Finding a crystal with a target Young's modulus among crystals that contain zirconium

Which of 13 crystals that contain zirconium reaches a Young's modulus of 157.11 GPa within 10.00 GPa? I address this with PET-OMat-S calculations in UPET 0.3.1, one candidate after another. The table gives the mean nearest-neighbour distance of every candidate, as obtained in earlier calculations.

| candidate | mean nearest-neighbour distance (Å) |
|---|---|
| Zr4ZnAlC2 (P-6m2) | 2.48 |
| ZrHf2TiN4 (P2/m) | 2.23 |
| ZrHf5N6 (P-3m1) | 2.26 |
| Zr3HfCN3 (Amm2) | 2.28 |
| ZrPdTe4 (P-3m1) | 2.81 |
| Zr2NbC (P6_3/mmc) | 2.50 |
| ZrNb3Si4 (Pm) | 2.54 |
| ZrTaAlC (P-3m1) | 2.40 |
| ZrTi2MoC4 (C2/m) | 2.18 |
| ZrTa7Si8 (Amm2) | 2.66 |
| ZrInAuPd (P4mm) | 2.90 |
| ZrZnCu2Se4 (Aem2) | 2.43 |
| Cs2BaZrS4 (P-3m1) | 3.00 |

For crystals that contain zirconium, earlier results indicate that the Young's modulus is mostly lower where the mean nearest-neighbour distance is larger. This guides my choice.

The first candidate is ZrNb3Si4, for which I obtain 255.66 GPa. Too high. A crystal with a larger mean nearest-neighbour distance comes next, namely ZrTa7Si8 at 2.66 Å, which gives 163.34 GPa. The value agrees with 157.11 GPa within the tolerance, so this crystal is the answer to the search.